The biaxial strain in the (0001) plane needed for a given density of WMoS4 (P-6m2)

At which biaxial strain in the (0001) plane does the density of WMoS4 (P-6m2) reach 6.11 g/cm³, within 0.01 g/cm³? Calculations with r2SCAN+rVV10 in VASP answer the question. Calculations are available only at 0, +0.75, +1.5 and +2.25 %.

The calculation at 0 %, the first in the series, gives 6.25 g/cm³.

The value found up to this point is too high. Stretching a crystal usually lowers its density, so the search moves to +1.5 %, where the result is 6.11 g/cm³.

That is close enough to the target of 6.11 g/cm³, and the search stops here.